The search is for a crystal among 10 crystals of space group R3 whose minimum direct gap is 1.23 eV within 0.10 eV. Calculations with PBE in GPAW are done for one candidate at a time. Geometries were taken from a previous relaxation with PBEsol. The mean atomic mass is already known for every candidate and is listed below.

```
candidate	mean atomic mass (u)
Ga5InN6	45.62
AlGa3S6	42.85
Sc2SnPbO6	51.18
TiCd2SnO6	48.74
Ga5InAs6	76.08
Li2TiMoO6	25.37
Mg2SiSnO6	29.14
Cu6Hg3As4S12	66.70
Y2ScInO6	43.36
Ga5InP6	54.11
```

The choice was guided by a trend seen in earlier results for crystals of space group R3: a higher mean atomic mass mostly comes with a smaller minimum direct gap.

1. The first candidate is Y2ScInO6, for which a minimum direct gap of 4.08 eV is obtained.
2. This is too high, so a crystal with a higher mean atomic mass is taken next: Ga5InAs6, with a mean atomic mass of 76.08 u. It gives 0.29 eV.
3. Taking the last two results as a straight line, the target corresponds to a mean atomic mass of roughly 67.96 u. Cu6Hg3As4S12 (66.70 u) is the nearest remaining candidate, and 0.41 eV is obtained for it.
4. This is too low, so a crystal with a lower mean atomic mass is taken next: Ga5InP6, with a mean atomic mass of 54.11 u. It gives 1.31 eV.

This crystal is thus the one that was sought, found after four runs.